We want to find the biaxial strain in the (0001) plane at which Rh2O3 (R-3c) has a mean nearest-neighbour distance of 2.0611 Å, to within 0.0010 Å. The calculations are done with PBE in the unnamed plane-wave code. No settings other than -0.8, 0, +0.8 and +1.6 % can be used for a run.

The starting point is 0 %, with a result of 2.0498 Å. Known from physics: stretching a crystal usually moves its atoms apart. With the current value too low, the search moves to +1.6 % and obtains 2.0638 Å. The target is enclosed by the runs at 0 % and +1.6 %. We therefore take +0.8 %, between the two, and obtain 2.0566 Å. The search ends without a match. The settings +0.8 % and +1.6 % are neighbours, and the target of 2.0611 Å lies between their results, but neither result is within the tolerance. The closer of the two is +1.6 %, with 2.0638 Å. A straight line between the two results reaches the target at about +1.30 %.

Below, the runs described in this section are listed in the order in which they were done.

| strain (%) | mean nearest-neighbour distance (Å) |
|---|---|
| 0 | 2.0498 |
| 1.6 | 2.0638 |
| 0.8 | 2.0566 |